Goal: find the share of Se replaced by S at which Se (Pm-3m) has a lattice parameter a of 2.6599 Å, within 0.0100 Å. We use rev-vdW-DF2 calculations in CP2K. Values are available at 0, 25, 50, 75 and 100 %. Other settings have no entries.

The search begins at 25 %, with a result of 2.7816 Å. This is above the target, and the direction is not yet known. The next run is at 50 % and gives 2.7228 Å. A straight line through the last two runs reaches the target at about 77 %. The nearest available setting is 75 %. It gives 2.6578 Å. The target is met within the tolerance. The search ends after three runs.